Using VASP 6.6.1 at the HSE06 level, I search 8 films that contain magnesium for an ionisation energy of 4.71 eV, with a tolerance of 0.07 eV, calculating one candidate at a time. All structures were relaxed with PBEsol prior to the calculations reported here. The band gap of each candidate is known from earlier calculations and is listed in the table below.

| candidate | crystal structure | film | band gap (eV) |
|---|---|---|---|
| Mg3Hg2SeS4(11-20) | R3m | 6.2 Å | 2.6 |
| Mg3TeSeS(100) | Imm2 | 6.4 Å | 3.0 |
| Mg3P2(11-20) | P-3m1 | 12.4 Å | 1.6 |
| MgSnO3(11-20) | R-3 | 7.9 Å | 2.9 |
| Mg3ZnO4(010) | C2/m | 4.5 Å | 2.1 |
| Mg4TeSe3(010) | Cm | 10.7 Å | 3.4 |
| KMg3In2Bi3(100) | – | 7 Å, In at the surface | 0.5 |
| MgHg2SeS2(11-20) | P3m1 | 6.3 Å | 2.3 |

Among films that contain magnesium, a larger band gap has mostly gone with a higher ionisation energy in earlier results, and I rely on this to choose among the candidates. I start with Mg3ZnO4(010), whose ionisation energy comes out as 5.20 eV. The value lies above the target, so I select Mg3P2(11-20), with a smaller band gap of 1.6 eV. I find 4.68 eV. I therefore take this crystal as the one I was looking for, since its result meets the target within the tolerance. In total I made two runs.